Which of 11 crystals that contain vanadium has a bulk modulus of 272.11 GPa, within 6.00 GPa? Candidates are run in turn with PET-OMat-S in UPET.

The formation energy of each candidate is known from earlier calculations and is listed below.

| candidate | formation energy (eV/atom) |
|---|---|
| VMoGe4 (P2_1/m) | −0.126 |
| TaVCN (Pmm2) | −0.735 |
| Nb4VN5 (C2/m) | −0.933 |
| VW2MoSi8 (Cmmm) | −0.400 |
| Hf3V5N8 (Pmm2) | −1.273 |
| HfTaVC2 (R3m) | −0.591 |
| Hf2V (P-3m1) | 0.179 |
| VMo4Si2Ge (I4/mcm) | −0.346 |
| LaVN2 (P4/mmm) | −0.553 |
| Hf7V (P-6m2) | 0.098 |
| V2Zn5Pt (C222) | −0.075 |

Earlier results for crystals that contain vanadium show that those with a higher formation energy mostly have a lower bulk modulus. This guides the choice of candidates. LaVN2 is calculated first and gives 145.43 GPa. Too low. Moving to a lower formation energy, Hf3V5N8 (−1.273 eV/atom) is calculated and yields 271.51 GPa. That matches the target of 272.11 GPa, so this crystal is the one sought. The search is complete after two runs.